### Finding the biaxial strain in the (0001) plane that gives AlGaCu2O4 (P-3m1) a set minimum direct gap

We want to find the biaxial strain in the (0001) plane at which the minimum direct gap of AlGaCu2O4 (P-3m1) reaches 1.985 eV, within 0.008 eV. We answer this with calculations using PBE in ABINIT. The relaxation of the structures was done beforehand, with PBEsol. Only the following settings are possible for the runs: -1.2, 0, +1.2 and +2.4 %.

The first result, at 0 %, is 2.110 eV. The result is too high. One run is not enough to show the direction. So we also run at +1.2 %, which gives 2.053 eV. The last two runs give a linear estimate of about +2.6 %. The nearest available setting is +2.4 %. It gives 1.985 eV. That is close enough to the target of 1.985 eV. The search stops here.